Among 12 films that contain arsenic, we seek one whose electron affinity is 4.195 eV within 0.040 eV, calculating candidates one by one with HSE03 in VASP. The calculations start from structures that had been relaxed with PBE. From earlier work, the band gap is available for each of the candidates, and is collected in the following table.

```
candidate          crystal structure                    film  band gap (eV)
Al2AsP(11-20)                    R3m                   9.9 Å          1.377
Al2In3As4P(010)                   Cm                   8.4 Å          1.784
Al5As3P2(11-20)                  R3m                   8.0 Å          1.746
Al2In2AsP3(11-20)                  –  8 Å, As at the surface          1.935
NaMgAs(001)                   P4/nmm                  14.4 Å          1.477
Al5As2P3(11-20)                  R3m                   4.0 Å          2.664
Mg2As2O7(110)                   C2/m                  15.5 Å          4.816
RbAsF6(11-20)                    R-3                   3.9 Å          7.451
ZnSnAsP(010)                      Cc                   8.2 Å          1.073
In3Sb2As(100)                  I-4m2                   6.9 Å          0.689
AlInSbAs(11-20)                  R3m                   6.6 Å          0.723
AlBSbAs(11-20)                   R3m                   7.8 Å          1.092
```

Which candidate to try is decided with reference to films that contain arsenic, for which earlier work shows that a larger band gap is mostly accompanied by a smaller electron affinity.

Starting with AlInSbAs(11-20), one obtains an electron affinity of 4.526 eV. The value lies above the target, and NaMgAs(001), whose band gap of 1.477 eV is larger, is tried next. The result is 1.770 eV. Being too low, the result points towards a smaller band gap. The choice falls on AlBSbAs(11-20) (1.092 eV), which gives 4.221 eV. The target of 4.195 eV is matched to within the tolerance, and the search among the crystals stops here.